The aim is to identify, among 10 crystals of the NiAs type, a crystal whose bulk modulus is 100.09 GPa within 9.00 GPa. Candidates are calculated sequentially with LDA, using SIESTA. The table below lists the formation energy of each candidate, taken from earlier calculations.

```
candidate  formation energy (eV/atom)
GaAs                           -0.029
AuSn                           -0.124
TaN                            -1.598
PdTe                           -0.301
SiGe                            0.289
HfN                            -2.388
PdSe                           -0.252
ZnS                            -0.669
CdSe                           -0.472
PdS                            -0.383
```

Earlier results show that for crystals of the NiAs type the bulk modulus is mostly lower when the formation energy is higher. The choice of candidates follows this trend. The search begins with TaN, which gives 384.10 GPa. This is above the target, so a crystal with a higher formation energy is taken next: SiGe, with a formation energy of 0.289 eV/atom. It gives 82.33 GPa. Joining the two latest results by a straight line gives a formation energy of roughly 0.178 eV/atom for the target. Among those left, GaAs, with -0.029 eV/atom, lies nearest. Its result is 84.14 GPa. This is below the target, so a crystal with a lower formation energy is taken next: AuSn, with a formation energy of -0.124 eV/atom. It gives 100.79 GPa. With this result the target of 100.09 GPa is met within the tolerance, and the search among the crystals ends here.